At which share of Ni replaced by Fe does the volume per atom of Ni2B (I4/mcm) come to 8.804 Å³, within 0.010 Å³? This is determined below with PBE in the unnamed plane-wave code. The settings considered here are restricted to 0, 37.5, 62.5, 87.5 and 100 %.

The search is begun at 87.5 %, where 8.985 Å³ is found. As the value lies above the target and one run alone does not indicate the trend, 100 % is tried next, giving 8.997 Å³. As the last step led away from the target, the setting is moved the other way, to 62.5 %, resulting in 8.970 Å³.

The previous step fell short in the right direction. The next run is therefore made at 0 %, giving 8.800 Å³. The result is therefore sufficiently close to the target of 8.804 Å³, and no further runs were needed. By interpolation between the runs, the target of exactly 8.804 Å³ is placed at about 1.5 %.